Which of 14 indium-doped crystals has a substitution energy of 6.94 eV, within 0.30 eV? We calculate the substitution energy with PBEsol in VASP, one candidate at a time.

Earlier calculations give the distance to the site's neighbours of each candidate:

| candidate | crystal structure | defect | mean distance to neighbours (Å) |
|---|---|---|---|
| PtBiSb | R3 | In-doped, cell of 24 atoms | 2.76 |
| BaTi2PbO6 | I4mm | In-doped, cell of 30 atoms | 2.10 |
| ZnAl2 | P-3m1 | In-doped, cell of 24 atoms | 2.90 |
| CoGe | P2_13 | In-doped, cell of 32 atoms | 2.70 |
| TlMo3Te3 | P6_3/m | In-doped, cell of 28 atoms | 3.52 |
| Si2SnO6 | C2 | In-doped, cell of 36 atoms | 2.03 |
| ScTaSi2O8 | I-4m2 | In-doped, cell of 36 atoms | 1.95 |
| CuSe2 | Pnnm | In-doped, cell of 24 atoms | 2.75 |
| WMoSi3Ge | P4mm | In-doped, cell of 24 atoms | 2.73 |
| Cs2PdCl4 | P4/mmm | In-doped, cell of 28 atoms | 2.63 |
| MgGa2O4 | Imma | In-doped, cell of 28 atoms | 2.14 |
| Hf3Sn3N8 | R-3m | In-doped, cell of 28 atoms | 2.27 |
| Mg2TiGeO6 | R3 | In-doped, cell of 40 atoms | 2.14 |
| Cd4TeSe3 | P3m1 | In-doped, cell of 32 atoms | 2.77 |

Among indium-doped crystals, a larger distance to the site's neighbours mostly goes with a lower substitution energy, according to earlier results. This guides our next pick.

For In-doped Cd4TeSe3, our first candidate, the substitution energy is 0.69 eV. The value is too low. Next comes In-doped ScTaSi2O8, whose distance to the site's neighbours of 1.95 Å is smaller, and it gives 8.33 eV. We fit a straight line to the last two results and read off a distance to the site's neighbours of about 2.10 Å. Next is In-doped BaTi2PbO6, whose distance to the site's neighbours of 2.10 Å is closest. It gives 6.65 eV. This is the crystal we are looking for, so the search stops here.